## The strain along [001] under uniaxial stress at which Ga3In3As5N (Pm) has the wanted uniaxial stress

I looked for the strain along [001] under uniaxial stress at which the uniaxial stress of Ga3In3As5N (Pm) hits -0.921 GPa (tolerance 0.200 GPa), using PET-OMat-S in UPET. Runs are only available at -1.6, -0.8, +0.8 and +1.6 %.

Starting at +1.6 %: 1.708 GPa.
The value is too high, and since more stretching needs more tensile stress, the next run uses +0.8 %. It gives 0.872 GPa.
Drawing a straight line through the last two results gives about -0.92 %. At -0.8 %, the closest setting, the result is -0.851 GPa.
This is within the tolerance, and the search is done.